The task: find which of 14 crystals that contain tin reaches a refractive index of 2.393, within 0.030, calculating one candidate at a time with r2SCAN+D3(BJ)-ATM in the unnamed plane-wave code. The band gap of the candidates, taken from earlier calculations, is listed below.

```
candidate,band gap (eV)
MgZn3SiSnO8 (R3m),2.3
ZnSnO3 (R-3),2.2
Zn4SiSnO8 (F-43m),2.1
Mg2Zn2SiSnO8 (Imm2),2.7
GeSnS4 (I4_1/a),1.4
Sr2SnO4 (Cmce),3.7
SnS2 (P4_2/nmc),1.4
HfSnO4 (F-43m),4.5
Hf2SiSnO8 (I-4m2),4.2
SnO2 (I-42d),2.9
Mg4SiSnO8 (F-43m),4.0
TiSnO4 (I4_1md),2.2
ZnSnO3 (R3c),2.0
TiSnO4 (I-4m2),2.8
```

Earlier results for crystals that contain tin show that those with a larger band gap mostly have lower values of refractive index. This guides the choice.

1. Calculated first, Mg4SiSnO8 gives 1.778.
2. The value is too low, so GeSnS4 is tried next for its smaller band gap of 1.4 eV. It gives 2.365.

GeSnS4 meets the target with 2.365, after two runs.